Which of 9 films that contain selenium has an ionisation energy of 4.7 eV, within 0.1 eV? Candidates are calculated one at a time with HSE06 in VASP 6.6.1. Structural relaxation had been carried out beforehand with PBE. For each candidate, the band gap is already known from earlier calculations and is shown in the table.

```json
[
  {"candidate": "Sc2Se3(010)", "crystal structure": "Pnma", "film": "5.7 Å", "band gap (eV)": 2.23},
  {"candidate": "NaBiTeSe(11-20)", "crystal structure": "R3m", "film": "4.4 Å", "band gap (eV)": 2.42},
  {"candidate": "Cd3SeS2(11-20)", "crystal structure": "P3m1", "film": "8.5 Å", "band gap (eV)": 2.49},
  {"candidate": "CdSe(10-10)", "crystal structure": "–", "film": "8 Å, Se at the surface", "band gap (eV)": 2.19},
  {"candidate": "Cd2HgSeS2(11-20)", "crystal structure": "P3m1", "film": "8.5 Å", "band gap (eV)": 2.03},
  {"candidate": "GeSnTeSe(11-20)", "crystal structure": "R3m", "film": "19.1 Å", "band gap (eV)": 0.81},
  {"candidate": "SnPb2Te2Se(10-10)", "crystal structure": "P-3m1", "film": "11.8 Å", "band gap (eV)": 0.80},
  {"candidate": "Hg2TeSe(11-20)", "crystal structure": "P3m1", "film": "6.9 Å", "band gap (eV)": 1.63},
  {"candidate": "Zn3Se2S(110)", "crystal structure": "–", "film": "12 Å, S at the surface", "band gap (eV)": 2.66}
]
```

Earlier results for films that contain selenium show that those with a larger band gap mostly have a higher ionisation energy. This was used to guide the choice.

The first candidate is Hg2TeSe(11-20), with an ionisation energy of 5.9 eV.

Too high a value calls for a smaller band gap. The next candidate, SnPb2Te2Se(10-10) with 0.80 eV, gives 4.7 eV.

This is the crystal being searched for, and the search ends after two runs.